This search determines the thickness of a film with (10-11) faces that brings the mean nearest-neighbour distance of CrB2 (P6/mmm) to 1.830 Å, within 0.001 Å. Calculations use PBEsol and are performed in the unnamed code. Runs are available only at the following settings: 3.9, 5.8, 7.7 and 9.6 Å.

Run 1, at 3.9 Å: 1.816 Å. The first run used a setting at one end of the available range and gave a value below the target. Only settings on one side remain. The next run uses 5.8 Å and gives 1.831 Å. The search is terminated: the tolerance is satisfied after two runs.